The question is which biaxial strain in the (001) plane brings the volume per atom of SiGeO4 (C2) to 15.47 Å³, within 0.05 Å³. Calculations with MACE-MPA-0 in MACE 0.3.16 answer it. The available settings are limited to -3.6, -2.4, -1.2 and 0 %.

The first run, at −1.2 %, gives 16.18 Å³. Stretching a crystal usually gives it more volume. With the value too high, the next run uses −2.4 % and gives 15.82 Å³.

By a linear estimate the target lies at about −3.6 %. The next run is at the nearest available setting, −3.6 %: 15.46 Å³. The target was 15.47 Å³. This result is within tolerance, and the search stops here.